Task: among 12 films with (100) faces, find one with an ionisation energy of 5.7 eV, within 0.1 eV. The ionisation energy is calculated one candidate at a time with HSEsol in VASP 6.6.1. Structures come from an earlier relaxation with r2SCAN.

Below, the band gap of each candidate, taken from earlier calculations.

| candidate | crystal structure | film | band gap (eV) |
|---|---|---|---|
| HfTiO4(100) | I-4m2 | 3.9 Å | 5.3 |
| SrBiIO2(100) | Cmcm | 11.7 Å | 2.6 |
| MgZn3CdSe5(100) | Imm2 | 6.1 Å | 2.6 |
| In3SbAsP(100) | Imm2 | 8.9 Å | 1.2 |
| AlIn2As3(100) | I-4m2 | 6.3 Å | 0.9 |
| MgSb2O6(100) | P4_2/mnm | 9.4 Å | 3.4 |
| YSc2InN4(100) | I4/mmm | 4.6 Å | 2.1 |
| Ag2HgSiTe4(100) | I-42m | 6.3 Å | 1.6 |
| ScIn2N3(100) | Cmc2_1 | 16.0 Å | 2.2 |
| Al4InSb4P(100) | I-4 | 9.6 Å | 0.9 |
| Sc2GeTe4(100) | I-4m2 | 5.8 Å | 1.4 |
| GaIn2SbAs2(100) | Imm2 | 8.6 Å | 1.6 |

In earlier results on films with (100) faces, band gaps and ionisation energies mostly rise together: a larger band gap, a higher ionisation energy. That guides the choice.

Starting with HfTiO4(100) gives 8.4 eV. To bring the value down, the next candidate has a smaller band gap: MgSb2O6(100) (3.4 eV). It returns 9.5 eV. The result for MgSb2O6(100) moved away from the target, against the rule of thumb. Band gap is not all that counts. To bring the value down, the next candidate has a smaller band gap: AlIn2As3(100) (0.9 eV). It returns 5.5 eV. Too low. A crystal with a larger band gap comes next: In3SbAsP(100), at 1.2 eV. It gives 5.1 eV. Against the tendency, In3SbAsP(100) landed further from the target. Clearly band gap alone does not decide. To bring the value up, the next candidate has a larger band gap: Ag2HgSiTe4(100) (1.6 eV). It returns 5.7 eV. With this result, the crystal sought is identified.